AuTe2Cl (Cmcm): finding the strain along [100] under uniaxial stress that gives the wanted volume per atom

This search looks for the strain along [100] under uniaxial stress giving AuTe2Cl (Cmcm) a volume per atom of 28.25 Å³, with a tolerance of 0.01 Å³. Each run is a PBE calculation in VASP 6.6.1. Runs can only be done at -0.5, 0, +0.5 and +1 %. Nothing in between is available.

First run at 0 %: 28.30 Å³.

-0.5 % was chosen next because stretching a crystal usually gives it more volume and the last value was too high. It comes out at 28.25 Å³.

Inside the tolerance, so no further runs are needed. Two runs in all.